Which of the crystals that contain selenium has the wanted minimum direct gap

Which of 10 crystals that contain selenium has a minimum direct gap of 2.586 eV, within 0.070 eV? We calculate the minimum direct gap for one candidate at a time with HSE06@PBE in GPAW 26.7.0. These calculations start from structures relaxed with PBE. Each candidate's mean atomic mass is already available. The table lists it.

```
candidate     structure  mean atomic mass (u)
Cd3PbSe2S2           Pm                 95.81
Pb3Se2S           P-3m1                135.27
BeSe        zinc blende                 43.99
MgZrSeC            P3m1                 51.63
CdHSeCl          P6_3mc                 56.96
HfSe2            P2_1/c                112.14
KBiP2Se6           P2_1                 78.39
Cd3Te2Se           P3m1                111.90
BaLi2SnSe4        I-42m                 73.23
NaNbSe2        P6_3/mmc                 68.46
```

Earlier results for crystals that contain selenium suggest a rule. Those with a higher mean atomic mass mostly show a smaller minimum direct gap, and this steers the choice.

First we calculate NaNbSe2: the minimum direct gap is 1.596 eV. We need a higher value and therefore a lower mean atomic mass. The next candidate, BeSe (43.99 u), yields 5.250 eV. The last two results, joined by a straight line, point to a mean atomic mass near 61.83 u. Running CdHSeCl, whose mean atomic mass of 56.96 u is the nearest among those left, gives 2.627 eV. This is the crystal the search was looking for.